Maximum zone-centre vibration frequency of Pd (fcc) as a function of share of Pd replaced by Cu

Target: a maximum zone-centre vibration frequency of 237.8 cm⁻¹ for Pd (fcc), within 0.5 cm⁻¹. Setting varied: share of Pd replaced by Cu. Method: PET-OMAD-S in UPET 0.3.1. The data set covers 0, 25, 50, 75 and 100 % and no other settings.

At 50 %, the first run gives 239.1 cm⁻¹.

Too high. A single run gives no direction, so we try 0 %. The result is 230.3 cm⁻¹.

The runs at 0 % and 50 % are on either side of the target. A run at 25 % in between gives 237.8 cm⁻¹.

The target is met within the tolerance. The search ends after three runs.